The task is to find, among 11 films that contain chlorine, one whose ionisation energy is 7.4 eV within 0.1 eV. Candidates are calculated one by one with PBE, using VASP. The table that follows lists the band gap of each candidate, taken from earlier calculations.

| candidate | crystal structure | film | band gap (eV) |
|---|---|---|---|
| Tl2SnCl6(111) | Fm-3m | 11.9 Å | 2.635 |
| NaAgBrCl(11-20) | R3m | 8.3 Å | 2.433 |
| Cu3Ag2BrCl4(11-20) | R3m | 7.9 Å | 1.232 |
| Sr2IBrCl2(11-20) | R3m | 9.6 Å | 3.757 |
| Ca2NCl(11-20) | P-3m1 | 5.4 Å | 0.454 |
| CsK3Cl4(11-20) | R-3m | 9.2 Å | 4.286 |
| Li2ClF(11-20) | P3m1 | 14.2 Å | 5.454 |
| CsAg2Cl3(001) | – | 11 Å, Ag at the surface | 1.367 |
| Ca2ClF3(11-20) | R3m | 3.9 Å | 5.291 |
| AlCuNCl(11-20) | P3m1 | 4.9 Å | 0.989 |
| CsCl(110) | rock salt | 12.5 Å | 4.114 |

Earlier results for films that contain chlorine show that those with a larger band gap mostly have a higher ionisation energy. This trend guides the choice of candidates.

1. The search starts with CsAg2Cl3(001). Its ionisation energy is 7.0 eV.
2. The result lies below the target. The next candidate therefore has a larger band gap, namely NaAgBrCl(11-20) at 2.433 eV, and gives 5.7 eV.
3. The result for NaAgBrCl(11-20) moved away from the target, against the rule of thumb, so the band gap is evidently not all that counts. The search therefore continues. With the last value too low, CsK3Cl4(11-20) is taken next, as its band gap (4.286 eV) is larger. The calculation yields 5.7 eV.
4. With the last value too low, Li2ClF(11-20) is taken next, as its band gap (5.454 eV) is larger. The calculation yields 7.4 eV.

That matches the target of 7.4 eV within the tolerance, so this is the crystal that was looked for.